For AgO2 (fluorite), the volume per atom is to be found at which the pressure equals 2.0 GPa to within 0.4 GPa. The question is answered by calculations with PBE, using VASP. No settings other than 11.232, 11.304, 11.461, 11.691 and 11.92 Å³ were considered in the calculations.

The search is started at 11.232 Å³, where 2.9 GPa is obtained. The next run used 11.304 Å³, which gave 1.9 GPa. This setting was chosen on the side indicated by physics, since a smaller volume means a higher pressure and the preceding value was too high. This value lies within the tolerance, so the search was concluded after two runs. An interpolation between the runs gives about 11.2968 Å³ for exactly 2.0 GPa.